Selection of a crystal by density of states near the Fermi level from crystals of space group Cm that contain germanium

Which of 11 crystals of space group Cm that contain germanium has a density of states near the Fermi level of 0.324 states/eV per atom within 0.010 states/eV per atom is determined by PBE calculations in GPAW, one candidate at a time. The crystal structures were relaxed beforehand with PBEsol. Known values of the mean atomic mass for the candidates:

| candidate | mean atomic mass (u) |
|---|---|
| TaSi3Ge2C2 | 54 |
| HfSi3Ge2C2 | 54 |
| Si3Ge2SnC2 | 47 |
| GePb4C | 152 |
| Si3GeSnC3 | 39 |
| SiGe2C3 | 35 |
| VW2Si3Ge3 | 80 |
| Si4GeC | 33 |
| CoNiGeS4 | 45 |
| ZrSi3Ge2C2 | 43 |
| Si3Ge2PbC2 | 58 |

In crystals of space group Cm that contain germanium, earlier results link a higher mean atomic mass mostly to a higher density of states near the Fermi level. This trend guides which candidate comes next.

The search begins with Si3Ge2PbC2, at 0.253 states/eV per atom.

To raise the result, VW2Si3Ge3 is chosen for its higher mean atomic mass of 80 u. It gives 0.328 states/eV per atom.

This is within tolerance of the target, 0.324 states/eV per atom, so this crystal is the one sought. The search took two runs.